**Biaxial strain in the (0001) plane needed for a given density in Pb6O (P-31c)**

This entry records a search for the biaxial strain in the (0001) plane at which Pb6O (P-31c) attains a density of 10.95 g/cm³ to within 0.01 g/cm³, using MACE-MPA-0 in MACE 0.3.16. Calculations for this entry are available only at -3, -2, -1 and 0 %.

The opening run is made at 0 % and comes out at 10.75 g/cm³. So far the result is too low. It is known that stretching a crystal usually lowers its density, so −2 % is the natural next step, and it gives 10.92 g/cm³.

Since the target has not yet been reached, the search continues in the same direction to −3 %, where the result is 10.99 g/cm³. The search ends without a setting inside the tolerance. The target of 10.95 g/cm³ lies between the results for −3 % and −2 %, which are neighbours among the available settings, but both miss it. The closest is −2 %, with 10.92 g/cm³. Interpolating linearly between them places the target at roughly −2.4 %.